# Exercise: setting the volume per atom of TaAlCoRu (P4mm) by changing the pressure

Here the task is to tune the pressure until the volume per atom of TaAlCoRu (P4mm) is 13.435 Å³, within 0.020 Å³. The runs are done with PBEsol in the unnamed plane-wave code. The available runs cover 0, 2, 4 and 6 GPa, and no other settings.

Our first run is at 6 GPa. The result is 13.284 Å³. The current value is too low. We know that pressure lowers the volume per atom. That points to 4 GPa as the next setting, and it gives 13.392 Å³. That moved toward the target, but not far enough. The next run is further on, at 2 GPa, and gives 13.505 Å³. No setting reaches the target. The neighbouring settings 2 GPa and 4 GPa give results on either side of 13.435 Å³, but neither is within the tolerance. The closest is 4 GPa, with 13.392 Å³. A straight line between the two results reaches 13.435 Å³ at about 3.2 GPa.

The table below lists all the runs described above, in the order in which they were made.

\begin{tabular}{lr}
\hline
pressure (GPa) & volume per atom (Å³) \\
\hline
6 & 13.284 \\
4 & 13.392 \\
2 & 13.505 \\
\hline
\end{tabular}